Finding the biaxial strain in the (0001) plane that gives SnSeS (P-3m1) a chosen density

The goal is the biaxial strain in the (0001) plane at which SnSeS (P-3m1) has a density of 5.17 g/cm³, to within 0.01 g/cm³. Each run uses vdW-DF-cx in SIESTA. The choice of setting is limited to -2.4, -1.6, -0.8 and 0 %.

A first calculation at -2.4 % gives 5.26 g/cm³. The value so far is too high. Since stretching a crystal usually lowers its density, the next setting is -1.6 %. It gives 5.21 g/cm³.

A straight line through the last two runs reaches the target near -0.96 %. The nearest available setting is -0.8 %, which gives 5.17 g/cm³. This is within the tolerance. The search ends.

All runs described above appear below, in order.

```json
[
  {"strain (%)": -2.4, "density (g/cm³)": 5.26},
  {"strain (%)": -1.6, "density (g/cm³)": 5.21},
  {"strain (%)": -0.8, "density (g/cm³)": 5.17}
]
```